Tuning the volume per atom of PbF2 (fluorite) by pressure

Using UPET with PET-OMAD-S, we searched for the pressure that brought the volume per atom of PbF2 (fluorite) to 16.13 Å³, within a tolerance of 0.10 Å³. Only the settings 0, 5, 10, 15 and 20 GPa were available for the calculations.

The starting point was 0 GPa, with a result of 17.11 Å³. Because pressure lowers the volume per atom and the last result was too high, the search proceeded to 10 GPa. This run gave 15.38 Å³. A straight line through the last two runs reached the target at about 5.7 GPa. The nearest available setting, 5 GPa, gave 16.11 Å³. This value fell within the tolerance, so the search was concluded after three runs.